# Control of the mean nearest-neighbour distance of ZrHfTiN3 (Imm2) through the strain along [100] under uniaxial stress

The question here is at which strain along [100] under uniaxial stress the mean nearest-neighbour distance of ZrHfTiN3 (Imm2) reaches 2.191 Å, within 0.001 Å. I answered it with PET-OMAD-S calculations in UPET. I could run the calculations only at the following settings: -1.6, -0.8, 0, +0.8 and +1.6 %.

The starting point was 0 %, where the value came out as 2.186 Å.

It is known that stretching a crystal usually moves its atoms apart. Because the current value was too low, this pointed to +0.8 % as the next setting, and the run there gave 2.191 Å. With this value inside the tolerance, I ended the search, having made two runs.